Among 11 crystals of space group Cm, which one has an effective hole mass of 0.943 mₑ (within 0.040 mₑ)? We compute candidates singly with PBEsol in VASP. The table below lists the minimum direct gap for each candidate, taken from earlier calculations.

| candidate | minimum direct gap (eV) |
|---|---|
| Al2In3As5 | 0.4 |
| Y2AlGaN4 | 1.4 |
| Ge5Te3S2 | 0.4 |
| HfGeSn2P4 | 0.7 |
| HfTi2Pb3O9 | 2.5 |
| Al3B3P2N4 | 1.6 |
| Ga4AsP3 | 1.3 |
| Al4GaB3As8 | 0.4 |
| Al4Sb3As | 0.8 |
| Zn3CdTe4 | 1.0 |
| K3Na3Cu6As4 | 0.7 |

For crystals of space group Cm, earlier results link a larger minimum direct gap mostly to a larger effective hole mass. We pick candidates with this in mind. First we compute Zn3CdTe4 and find an effective hole mass of 0.175 mₑ. We need a larger minimum direct gap and take Al3B3P2N4, with 1.6 eV. It returns 0.968 mₑ. The result satisfies the target 0.943 mₑ, so the search ends here. It takes two runs.